What we set out to find was the strain along [100] under uniaxial stress that brought the volume per atom of TaVO5 (P2_1/m) to 12.54 Å³ within 0.01 Å³, using PBEsol calculations in VASP. Only the settings -3, -2, -1 and 0 % are admissible for the calculations.

At 0 %, the starting point, the calculation gave 12.83 Å³. Since stretching a crystal usually gives it more volume, and our value was too high, we went to -2 % next. It came out at 12.63 Å³. Joining the last two results with a straight line pointed to about -2.9 % for the target. The run at -3 %, the nearest available setting, gave 12.54 Å³. That fell inside the tolerance, and we were done after three runs.